The task is to pick out, from 14 crystals of three elements, one that has an effective electron mass of 0.411 mₑ within 0.020 mₑ. We calculate the effective electron mass for a single candidate at a time with r2SCAN+D3(BJ), run in VASP. For each candidate we also know the minimum direct gap from previous calculations. These values are collected in the following table.

| candidate | structure | minimum direct gap (eV) |
|---|---|---|
| BiTeCl | P6_3mc | 1.541 |
| GaIn3S4 | Pm | 1.315 |
| GaInSe2 | P-6m2 | 1.013 |
| MoSeS | Pm | 1.250 |
| HfSnS4 | P3m1 | 2.139 |
| In4Se3S | Pm | 0.918 |
| WMoSe4 | P-6m2 | 1.355 |
| KBiO2 | R-3m | 2.081 |
| BiSBr | Pnma | 2.374 |
| LiAgCl2 | R-3m | 3.638 |
| MgSn3O4 | P4mm | 2.012 |
| Al2SeS | Cm | 2.716 |
| ZrMo2O8 | C2/m | 3.460 |
| CaPbF4 | P4/nmm | 4.711 |

Earlier work on crystals of three elements shows a trend that helps here, since a larger minimum direct gap tends to come with a larger effective electron mass. Following this trend, we can pick the next candidate more sensibly. The first candidate is ZrMo2O8, and the calculation gives an effective electron mass of 1.006 mₑ. To bring the value down toward the target, we pick a crystal with a smaller minimum direct gap, namely In4Se3S with 0.918 eV. It yields 0.131 mₑ. From a linear estimate based on the last two results, the target lies at a minimum direct gap of about 1.731 eV. Among those left, BiTeCl is nearest (1.541 eV) and gives 0.216 mₑ. A linear estimate from the last two results gives a minimum direct gap of about 2.970 eV. The closest remaining candidate is Al2SeS, at 2.716 eV. The result is 0.479 mₑ. Estimate by straight line: minimum direct gap ≈ 2.412 eV. Next BiSBr (2.374 eV): 0.422 mₑ. This crystal therefore meets the target of 0.411 mₑ within the tolerance, and the search stops after five runs.